The question for Al2GaAs2P (P3m1) is at which pressure its maximum zone-centre phonon frequency without LO shift reaches 427 cm⁻¹, within 1 cm⁻¹. I am answering it with PBEsol calculations in VASP. My runs are restricted to 0, 0.5, 1 and 2 GPa.

My first calculation was at 0 GPa. The result is 420 cm⁻¹. First run: extreme setting, value too low. Remaining settings lie on one side. Run at 0.5 GPa gives 424 cm⁻¹. A straight line through the last two runs reaches the target at about 0.88 GPa. The nearest available setting is 1 GPa, which gives 427 cm⁻¹. This meets the target within the tolerance, so I concluded the search after three runs.

Below is the full list of my runs up to this point, given in the order I ran them.

| pressure (GPa) | max. phonon at Γ, no LO shift (cm⁻¹) |
|---|---|
| 0 | 420 |
| 0.5 | 424 |
| 1 | 427 |